I now ask what number of layers brings the minimum direct gap of GaSe (P-6m2) to 1.823 eV, allowing a tolerance of 0.060 eV. To find out, I carried out a series of HSE06@PBE calculations in GPAW 26.7.0. The atomic positions and cell shapes are those obtained by an earlier relaxation with PBE+D3(BJ). The available data are limited to the settings 1, 2, 3 and 4 layers.

The run at 3 layers, with which I began, gives 1.952 eV.

Being above the target, this result calls for a second run to establish the direction. At 1 layer I obtain 2.943 eV.

I reversed course and ran at 4 layers, on the other side, because the previous step had gone the wrong way. The result there is 1.792 eV.

With this result inside the tolerance, no further runs are needed. The search took three runs.